### NiB (Cmcm): biaxial strain in the (001) plane needed for a chosen Fermi velocity

The question is at which biaxial strain in the (001) plane the Fermi velocity of NiB (Cmcm) comes to 4.76 ×10⁵ m/s, within 0.01 ×10⁵ m/s. It is settled by r2SCAN calculations run in the unnamed code. We can run at 0, +1, +2 and +3 %, nothing in between.

Starting at 0 %: 4.82 ×10⁵ m/s. The first run used an extreme setting and gave a value that is too high, so only settings on one side remain. Next is +1 %, which gives 4.75 ×10⁵ m/s. The search ends with this run, as the result lies within the tolerance.